### Finding the biaxial strain in the (001) plane that gives Ge2TeS (Cm) a chosen volume per atom

We want to know the biaxial strain in the (001) plane at which Ge2TeS (Cm) has a volume per atom of 25.288 Å³, to within 0.060 Å³. The runs below were done with PBE in CP2K 2026.2. Calculations are available only at the following settings: -2, -1, 0, +1 and +2 %.

At 0 %, the first run gives 25.116 Å³. At this point the result is too low. It is known that stretching a crystal usually gives it more volume. The search therefore continues with +2 %, and the value becomes 25.726 Å³. A straight line through the last two runs reaches the target at about +0.6 %. The nearest setting available is +1 %, which gives 25.416 Å³. The target of 25.288 Å³ lies between the results for 0 % and +1 %, two neighbouring settings, and neither comes close enough. The best available is +1 % at 25.416 Å³. Interpolating linearly between them puts the target at roughly +0.6 %.